A target mean nearest-neighbour distance of 3.0853 Å, with a tolerance of 0.0030 Å, is set for HgPbTe2 (R-3m). The required pressure is located by calculations with r2SCAN in VASP 6.6.1. Runs are possible only at the following settings: 0, 1, 2 and 3 GPa.

The first run, at 0 GPa, gives 3.1263 Å. The value obtained so far is too high. Since pressure usually brings the atoms closer together, 2 GPa was run next, and 3.0849 Å was obtained. The target of 3.0853 Å is met at 2 GPa, with 3.0849 Å, after two runs. For exactly 3.0853 Å, interpolation between the runs indicates a setting of about 1.98 GPa.